## Tuning the uniaxial stress of Si2GeSn (P-4m2) by strain along [110] under uniaxial stress

We ask at which strain along [110] under uniaxial stress the uniaxial stress of Si2GeSn (P-4m2) reaches 0.854 GPa, within 0.100 GPa, and answer with PET-OMAD-S calculations in UPET. Runs are available at -1.6, -0.8, +0.8 and +1.6 % and at no other setting.

A first calculation at -1.6 % gives -1.020 GPa.
It is known that more stretching needs more tensile stress. As the present result is too low, the search continues with +0.8 % and finds 0.564 GPa.
A straight line through the two latest points meets the target near +1.24 %. At +1.6 %, the closest available setting, we obtain 1.148 GPa.
Settings +0.8 % and +1.6 % are neighbours, and their results enclose the target of 0.854 GPa. Neither result lies within the tolerance, so the search stops without a match. The nearest result belongs to +0.8 % (0.564 GPa), and a straight line between the two reaches 0.854 GPa at roughly +1.20 %.